At which biaxial strain in the (0001) plane does the mean nearest-neighbour distance of Al3In2As2P3 (R3m) reach 2.417 Å, within 0.001 Å? You answer this with PBEsol calculations in VASP. You can run the calculation only at 0, +0.8, +1.6 and +2.4 %.

Run one uses 0 % and returns 2.412 Å. So far the result is too low. We know that stretching a crystal usually moves its atoms apart. This tells us which side to search, and the next run uses +0.8 %, which gives 2.417 Å. With this result the search is complete.